Among 13 crystals that contain sulfur, we look for one whose maximum zone-centre phonon frequency without LO shift is 477 cm⁻¹, allowing 10 cm⁻¹. Each candidate's maximum zone-centre phonon frequency without LO shift is calculated in turn using MACE-MPA-0+D3(BJ) in MACE 0.3.16.

Each candidate has already had its mean nearest-neighbour distance calculated, and these earlier results are summarised below.

\begin{tabular}{lrr}
\hline
candidate & structure & mean nearest-neighbour distance (Å) \\
\hline
ZrTiSn2S8 & P2 & 2.495 \\
BeCdSeS & P3m1 & 2.238 \\
WMoTe2S2 & P-6m2 & 2.569 \\
KSbS2 & R-3m & 2.877 \\
TiSn2SeS5 & P3m1 & 2.537 \\
Cd3Hg3Se5S & P3m1 & 2.640 \\
AlGaS3 & R32 & 2.378 \\
Hf2Se3S & P3m1 & 2.620 \\
LuBiS2O & P4/nmm & 2.445 \\
InCuSeS & Cc & 2.368 \\
AuSO3 & P2\_1/m & 1.668 \\
ScBiS2O & P4/nmm & 2.411 \\
Hf3PtSe5S3 & P3m1 & 2.562 \\
\hline
\end{tabular}

Among crystals that contain sulfur, a larger mean nearest-neighbour distance has mostly gone together with a lower maximum zone-centre phonon frequency without LO shift in earlier results. This trend, which we apply only within crystals that contain sulfur, guides our choice.

1. WMoTe2S2 is calculated first, and its maximum zone-centre phonon frequency without LO shift is 404 cm⁻¹.
2. The value is too low. A smaller mean nearest-neighbour distance should help, so we take LuBiS2O, whose mean nearest-neighbour distance is 2.445 Å, and obtain 479 cm⁻¹.

We have therefore found the crystal in question and can stop here.